We search for the biaxial strain in the (010) plane that brings the density of Mo3SnS8 (Pmm2) to 5.04 g/cm³ within 0.01 g/cm³, using PBE+D3(BJ) in VASP 6.6.1. Runs are available at -1.2, 0, +1.2 and +2.4 % and at no other setting.

The search begins at +2.4 %, which gives 4.78 g/cm³.

It is known that stretching a crystal usually lowers its density. As the present result is too low, the search continues with +1.2 % and finds 4.86 g/cm³.

The linear estimate from the last two runs points to about −1.5 %, so we run at −1.2 %, the closest available setting. It yields 5.04 g/cm³.

This is within the tolerance, so the search ends.